The question is which of 13 crystals of space group I-42m that contain sulfur has a formation energy of -1.0793 eV/atom, within 0.0400 eV/atom. The formation energy is calculated with PET-MAD-S 1.6 in UPET 0.3.1, one candidate at a time. The mean atomic mass is available for all candidates. The table shows it.

| candidate | mean atomic mass (u) |
|---|---|
| Na2SrSnS4 | 47.57 |
| Na2CdSiS4 | 39.34 |
| ZnCu2GeS4 | 49.17 |
| ScZn2CuS4 | 45.94 |
| KMg2GaS4 | 35.71 |
| Zn2AlCuS4 | 43.69 |
| LiCu2SbS4 | 48.00 |
| BeAg2SnS4 | 58.96 |
| Cu2ZnSnS4 | 54.93 |
| BeAg2PbS4 | 70.02 |
| BeAg2GeS4 | 53.20 |
| LiMg2GaS4 | 31.69 |
| ZnAu2SnS4 | 88.28 |

Among crystals of space group I-42m that contain sulfur, a higher mean atomic mass mostly goes with a higher formation energy. Earlier results show this. The search uses it as a guide.

1. The first calculation is for BeAg2SnS4. The result is -0.5496 eV/atom.
2. The last result is too high. A crystal with a lower mean atomic mass is next. This is Na2CdSiS4, with a mean atomic mass of 39.34 u. It gives -1.0673 eV/atom.

This is the crystal looked for. The search concludes.